Selection by formation energy within a set of crystals that contain sulfur

Using PBE+D3(BJ) in the unnamed code, we calculated the formation energy for one candidate at a time in order to find which of 12 crystals that contain sulfur reaches -0.391 eV/atom within 0.040 eV/atom.

Earlier calculations provide the volume per atom of each candidate. These are collected in the following table.

```
candidate       structure  volume per atom (Å³)
TaMo3S8             P-6m2                 17.67
VWMo2S6O2              Cm                 16.13
NbMoS4              P-6m2                 17.99
Al3Ga5Te2Se3S3       P3m1                 24.60
Sb4Te3S3             C2/m                 28.28
Ti4TeSeS6              Pm                 20.02
WMo2S6                 Cm                 17.28
V2TeSeS2             P3m1                 18.89
Ge4Se3S5               Pm                 20.48
As2SeSBr2          P2_1/m                 24.45
Ga12Te9Se2S          P31m                 28.36
SnS2            CdI2 type                 22.57
```

For crystals that contain sulfur, previous calculations indicate that those with a larger volume per atom mostly also have a higher formation energy, and the next candidate was chosen on this basis.

For the first candidate, WMo2S6, the calculation gave -1.000 eV/atom.

The result lies below the target. The next candidate, As2SeSBr2, has a larger volume per atom (24.45 Å³) and gave -0.405 eV/atom.

As the value lies within the tolerance, this is the crystal sought, found after two runs.